**Effective hole mass screening of crystals of space group P2**

The task is to find which of 13 crystals of space group P2 has an effective hole mass of 2.21 mₑ, within 0.07 mₑ. We calculate the effective hole mass one candidate at a time with PBE in CP2K 2026.2. The table below lists the minimum direct gap of each candidate from earlier calculations.

```
candidate,minimum direct gap (eV)
HfSiGePbO8,1.1
YScTa2O8,4.2
TaAl2PO8,3.4
LaLuTa2O8,4.2
MgCdW2O8,3.2
CdHgTeS,0.4
LaYTaNbO8,3.7
AlCuMo2O8,0.6
LuYTa2O8,4.4
Zr3HfO8,4.3
ZrSiGePbO8,1.1
SiGeSnS6,0.8
LuTa2AlO8,3.8
```

Among crystals of space group P2, those with a larger minimum direct gap mostly have a larger effective hole mass, according to earlier results. We use this to choose the next candidate.

1. The first candidate is AlCuMo2O8, with an effective hole mass of 1.62 mₑ.
2. That is too low, so the next candidate has a larger minimum direct gap: HfSiGePbO8, at 1.1 eV. It gives 1.12 mₑ.
3. The result for HfSiGePbO8 moves away from the target, against the rule of thumb, so minimum direct gap is not the only factor. The search continues. To raise the value, we pick a crystal with a larger minimum direct gap, MgCdW2O8 at 3.2 eV. It gives 2.25 mₑ.

That value meets the target, which identifies this crystal and ends the search.